# How we picked a crystal by its band gap from crystals of space group Fm-3m that contain chlorine

Among 12 crystals of space group Fm-3m that contain chlorine, we looked for a crystal whose band gap came to 2.510 eV, to within 0.200 eV, running PBEsol in Quantum ESPRESSO 7.5 for one candidate at a time. Here is the volume per atom for each candidate, as known from earlier calculations.

| candidate | volume per atom (Å³) |
|---|---|
| Cs2YAgCl6 | 29.52 |
| RbK2ScCl6 | 32.82 |
| K3PCl6 | 29.34 |
| Cs2NaSbCl6 | 30.76 |
| Cs2GeCl6 | 29.51 |
| Cs3ScCl6 | 36.02 |
| RbK2SbCl6 | 36.06 |
| K2WCl6 | 25.17 |
| Rb3ScCl6 | 33.06 |
| Cs2MnTlCl6 | 29.39 |
| K2MoCl6 | 25.56 |
| K3ScCl6 | 30.49 |

We relied on a trend from earlier results for crystals of space group Fm-3m that contain chlorine: a larger volume per atom mostly came with a larger band gap.

1. First up was Cs2GeCl6. Its band gap was 2.160 eV.
2. That was too low, so the next crystal had a larger volume per atom. It was K3ScCl6, with 30.49 Å³, and it gave 4.087 eV.
3. The linear estimate from the last two results gave a volume per atom of about 29.69 Å³ for the target. Nearest among the rest was Cs2YAgCl6, at 29.52 Å³, with a result of 3.696 eV.

Here is how this one ended. We were aiming for 2.510 eV, and by then the results and the search rule had narrowed the volume per atom to the range from 29.51 Å³ to 29.52 Å³. None of the candidates still untried fell inside it, so the search stopped. The closest value came from Cs2GeCl6, with 2.160 eV.